A search of crystals of the Cu3Au type for a specified lattice parameter a

The task was to identify which of 12 crystals of the Cu3Au type has a lattice parameter a of 3.911 Å within 0.020 Å. The lattice parameter a was computed successively for individual candidates with CHGNet 0.3.0 in the chgnet package.

Below, each candidate is listed together with its known mean atomic mass.

| candidate | mean atomic mass (u) |
|---|---|
| Ni3Pd | 70.6 |
| TaCo3 | 89.4 |
| ScPt3 | 157.5 |
| MnPt3 | 160.0 |
| Sr3Ca | 75.7 |
| MgPd3 | 85.9 |
| InPt3 | 175.0 |
| Ru3Mo | 99.8 |
| Cu3Pd | 74.3 |
| NbRh3 | 100.4 |
| Ni3Sb | 74.5 |
| Ni3Cu | 59.9 |

Earlier results establish a tendency within crystals of the Cu3Au type: those with a higher mean atomic mass mostly have a larger lattice parameter a. The candidates were chosen with this in mind.

1. For Ru3Mo, the first candidate, the calculation yields 3.861 Å.
2. To raise the result, we selected a crystal with a higher mean atomic mass: NbRh3, at 100.4 u. Its calculation yields 3.909 Å.

The result lies within the tolerance, and this crystal is therefore the one sought.